A sequence of runs with PET-OMat-S in UPET 0.3.1 is carried out to identify the biaxial strain in the (001) plane at which the mean nearest-neighbour distance of Li4VInO6 (Cm) equals 1.830 Å within 0.001 Å. The settings considered here are restricted to -1, -0.5, 0, +0.5 and +1 %.

At -1 %, a value of 1.828 Å is obtained.

It is known that stretching a crystal usually moves its atoms apart. With the current value too low, the calculation was therefore repeated at -0.5 %, which yielded 1.830 Å.

The target is thus reached within the tolerance, and the search was completed after two runs.